Which of 9 crystals of space group P2/m has an effective electron mass of 0.256 mₑ, within 0.010 mₑ? The effective electron mass is calculated with r2SCAN in GPAW 26.7.0, one candidate at a time. For each candidate, the band gap is known from earlier calculations:

| candidate | band gap (eV) |
|---|---|
| ZrHf2GeO8 | 3.2 |
| SiGe3O8 | 3.0 |
| ScCdS2Cl | 1.6 |
| MgZn4CdO6 | 1.3 |
| GaCdS2Cl | 1.2 |
| Sc5InN6 | 0.9 |
| Cd4SiSnO8 | 1.2 |
| LaYCu2O4 | 2.6 |
| ZrHfRu2N4 | 0.6 |

Among crystals of space group P2/m, a larger band gap has mostly gone with a larger effective electron mass in earlier results. The choice of the next candidate relies on this, within crystals of space group P2/m only. A first calculation for ZrHf2GeO8 yields 0.572 mₑ. This is too high, so a crystal with a smaller band gap is next: MgZn4CdO6, with 1.3 eV. It gives 0.221 mₑ. The last two results, joined by a straight line, point to a band gap of about 1.5 eV. Of the remaining crystals, ScCdS2Cl (1.6 eV) is nearest, with 0.351 mₑ. The search did not find the wanted crystal. Its band gap should fall between 1.3 eV and 1.6 eV, going by the rule followed and the results from three runs. No candidate left untried lies in that interval. The closest result was for MgZn4CdO6, with 0.221 mₑ.